InSb (wurtzite): adjusting biaxial strain in the (0001) plane to reach a chosen in-plane stress

This search fixes the biaxial strain in the (0001) plane for which InSb (wurtzite) reaches an in-plane stress of -1.8 GPa, give or take 0.2 GPa. Calculations: PET-OMAD-S, UPET. The setup allows runs at -2, -1, +1 and +2 % and at no other settings.

At -1 % the calculation returns -0.8 GPa.

The value so far is too high. Since more stretching needs more tensile stress, the next run moves to -2 %, which gives -1.7 GPa.

The result falls within the tolerance, and the search ends.